Which biaxial strain in the (010) plane brings the volume per atom of Zr2NbV2Re (C2/m) to a set value?

We look for the biaxial strain in the (010) plane that brings the volume per atom of Zr2NbV2Re (C2/m) to 17.47 Å³, with a tolerance of 0.05 Å³. Each run uses PET-MAD-S 1.6 in UPET. You can run the calculation only at -3, -1.5, 0, +1.5 and +3 %.

You start at -3 % and obtain 17.18 Å³.

The current value is too low. From physics we know that stretching a crystal usually gives it more volume, so 0 % is the sensible next choice. It yields 17.79 Å³.

Drawing a straight line through the last two results puts the target near -1.6 %. The run at -1.5 %, the nearest setting, gives 17.49 Å³.

That meets the target within the tolerance. The search ends here, after three runs.